I looked for the share of Ge replaced by Si at which PdWGe (P-62m) has a formation energy of 0.0293 eV/atom, allowing 0.0200 eV/atom either way, and used PET-OMat-S in UPET for every run. The settings are limited to 0, 33.3, 66.7 and 100 %, so any run has to use one of them.

My first run was at 66.7 %. It gave −0.0703 eV/atom.

The value is too low, and one run alone does not show the direction. A second run at 33.3 % gave 0.0238 eV/atom. Since this lies within the tolerance, no further runs were needed. The search took two runs in total.